Among 12 crystals of space group P3m1, which one comes to a transverse speed of sound of 2.184 km/s, within 0.100 km/s? To find out, PBEsol calculations are run in the unnamed code, one crystal at a time. Earlier calculations give the following values of mean nearest-neighbour distance for the candidates.

| candidate | mean nearest-neighbour distance (Å) |
|---|---|
| Al3As2P | 2.41 |
| Si11Ge | 2.35 |
| TiTa3Al2C2 | 2.32 |
| NbW2CN2 | 2.17 |
| Rb2KTa3O9 | 2.13 |
| MoSi2C3 | 1.91 |
| Zn3CdTe3Se | 2.60 |
| FeCoRuGe | 2.45 |
| ZrHf2WN4 | 2.19 |
| MgHgS2 | 2.48 |
| GaIn5SbAs5 | 2.61 |
| AlB2SbP2 | 2.12 |

Earlier results for crystals of space group P3m1 show that those with a larger mean nearest-neighbour distance mostly have a lower transverse speed of sound. This guides the choice of the next candidate.

1. The first candidate is Rb2KTa3O9, with a transverse speed of sound of 2.705 km/s.
2. Since the value lies above the target, we take ZrHf2WN4, whose mean nearest-neighbour distance is larger at 2.19 Å. Its result is 3.291 km/s.
3. The result for ZrHf2WN4 moved away from the target, against the rule of thumb. So mean nearest-neighbour distance alone does not settle it, and the search goes on. Since the value lies above the target, we take Al3As2P, whose mean nearest-neighbour distance is larger at 2.41 Å. Its result is 3.554 km/s.
4. The calculation for Al3As2P moved away from the target. The mean nearest-neighbour distance does not decide everything, and the search continues from here. Since the value lies above the target, we take GaIn5SbAs5, whose mean nearest-neighbour distance is larger at 2.61 Å. Its result is 2.135 km/s.

The result is within the tolerance. This is the crystal we were searching for.